Among 12 crystals that contain hafnium, we look for one with an elastic constant C13 of 65.1 GPa, to within 7.0 GPa. Candidates are calculated one after another with PET-OMat-S in UPET 0.3.1. The mean nearest-neighbour distance of every candidate is already known from earlier calculations. The table lists these values.

\begin{tabular}{lrr}
\hline
candidate & structure & mean nearest-neighbour distance (Å) \\
\hline
Zr2Hf3N5 & R-3m & 2.27 \\
HfCrAlC & P6\_3mc & 2.24 \\
HfNb5CN5 & P4mm & 2.19 \\
ZrHfAl2Fe2 & P-62m & 2.57 \\
HfWTe8 & P422 & 2.87 \\
Hf2TiMoN4 & I4/mmm & 2.18 \\
HfNbN & P4/nmm & 2.19 \\
HfTa5C6 & P-3m1 & 2.24 \\
HfPdO3 & R-3 & 2.09 \\
HfRuN2 & P-3m1 & 2.23 \\
Hf3As2S3 & P-62m & 2.59 \\
HfCdSbN & P3m1 & 2.27 \\
\hline
\end{tabular}

The choice of candidate rests on a trend from earlier results for crystals that contain hafnium. Those with a larger mean nearest-neighbour distance mostly show a lower elastic constant C13.

The calculation for Hf2TiMoN4, the first candidate, gives 132.7 GPa. The result is too high. With a larger mean nearest-neighbour distance of 2.57 Å, ZrHfAl2Fe2 is next and gives 123.8 GPa. Too high, so we move to a larger mean nearest-neighbour distance. For HfWTe8, with 2.87 Å, the result is 11.2 GPa. Too low, so we move to a smaller mean nearest-neighbour distance. For Hf3As2S3, with 2.59 Å, the result is 29.9 GPa. The search ends without a match. From the results so far and the rule that guided the search, the wanted crystal should have a mean nearest-neighbour distance between 2.57 Å and 2.59 Å. None of the untried candidates falls in that range. The closest result is that of Hf3As2S3, with 29.9 GPa.